Which of 15 crystals of three elements has a volume per atom of 13.2 Å³, within 0.4 Å³? To find out, the volume per atom is calculated with SevenNet-0 in SevenNet, one candidate at a time. What is known in advance is the mean atomic mass of each candidate, given in the following table.

```
candidate                  mean atomic mass (u)
MnAl2Ir (P4/mmm)                          75.28
ZrHfN2 (P4/mmm)                           74.43
Mn2InB2 (Cmmm)                            49.26
MgSnN2 (P-6m2)                            42.76
Mn2ZnAu (P4/mmm)                          93.06
Ta3SnS6 (P6_3/mcm)                        85.39
Al3InO6 (R3)                              29.18
Ga3AlN4 (Cm)                              36.52
NdCoO3 (cubic perovskite)                 50.23
Lu2SO2 (P-3m1)                            82.80
ZrGe3O8 (Pmmm)                            36.43
HgReO3 (cubic perovskite)                 86.96
Mn3Fe3Ni2 (P4mm)                          56.22
Fe2Co3Cu3 (P-4m2)                         59.89
GaBSb2 (C2/m)                             81.01
```

Earlier results for crystals of three elements show that those with a higher mean atomic mass mostly have a larger volume per atom. This guides the choice of the next candidate.

For Mn2ZnAu, the first candidate, the result is 15.8 Å³. The result is too high. Aiming lower, we pick a candidate with a lower mean atomic mass, namely ZrHfN2 with 74.43 u, and obtain 12.0 Å³. A straight-line estimate from the last two runs calls for a mean atomic mass of around 80.31 u. Next comes GaBSb2, the nearest remaining candidate at 81.01 u, which gives 20.5 Å³. A straight line through the last two results puts the target at a mean atomic mass of about 75.36 u. Of the crystals left, MnAl2Ir comes nearest, at 75.28 u, and gives 13.5 Å³. That is close enough to the target to end the search, after four runs, with this crystal.